**Crystals of space group P2_1/m: which one has the wanted minimum optical phonon frequency**

Among 11 crystals of space group P2_1/m, one with a minimum optical phonon frequency of 190.60 cm⁻¹ is sought, within 2.00 cm⁻¹. The candidates are calculated one by one with PBE+D3(BJ) in VASP.

For reference, the table gives the volume per atom of all candidates. The numbers are from earlier calculations.

| candidate | volume per atom (Å³) |
|---|---|
| LiHO | 7.06 |
| In2SeS | 24.59 |
| HfS3 | 19.84 |
| HfTiN2Cl2 | 17.89 |
| ZnSnO2 | 15.05 |
| Al2SeS | 23.10 |
| ZnSn2O3 | 17.22 |
| Ta2O5 | 12.49 |
| Ga2SeS | 22.25 |
| HfSeS | 23.02 |
| V2O5 | 11.59 |

Candidates are chosen with one trend in mind. In earlier results for crystals of space group P2_1/m, those with a larger volume per atom mostly show a lower minimum optical phonon frequency. The search starts with HfSeS. The result is 58.66 cm⁻¹. The value falls short of the target. The search moves to a smaller volume per atom. LiHO has 7.06 Å³ and gives 191.82 cm⁻¹. This crystal meets the target. No further candidates were checked.